We seek the pressure for which the calculated band gap of LiF (rock salt) equals 11.68 eV within 0.09 eV. All runs use r2SCAN in VASP 6.6.1. For this question, the available settings are 0, 5, 10 and 20 GPa only.

At 0 GPa, the starting point, the result is 10.63 eV.
Since the first run sat at the end of the available range and fell short of the target, the remaining candidates all lie on one side. 10 GPa is taken next and yields 11.69 eV.
Since this value is within the tolerance, no further run is needed. In total, the search took two runs.